Goal: find a crystal among 12 crystals that contain bismuth with a band gap of 1.130 eV ± 0.050 eV. Each candidate gets its own r2SCAN+D3(BJ) run in the unnamed plane-wave code.

Earlier calculations give the formation energy of every candidate, listed below.

```
candidate,structure,formation energy (eV/atom)
BiSbTe3,P2/m,-0.199
MgBiSbO6,P4_2nm,-1.716
GaBiTeSe2,R3m,-0.357
BiSb3Se4S2,Pm,-0.342
SrAgBiSe3,P2_1/m,-0.991
CaBiAsO6,P312,-1.718
Bi2Sb4Te9,Cm,-0.176
K3Au3Bi2,P-6m2,-0.073
Bi4Te2Se3S,Pm,-0.350
NaBiS2,Cccm,-0.957
BiSbTe3,Cm,-0.200
MgCuBi,half-Heusler,-0.146
```

Among crystals that contain bismuth, a higher formation energy has mostly gone with a smaller band gap in earlier results, so the search uses that as a guide.

The first run is for CaBiAsO6: 2.242 eV.

The result is above the target, so the next candidate should have a higher formation energy. NaBiS2 has -0.957 eV/atom and comes out at 1.144 eV.

This result fits, so this crystal is the answer and the search ends.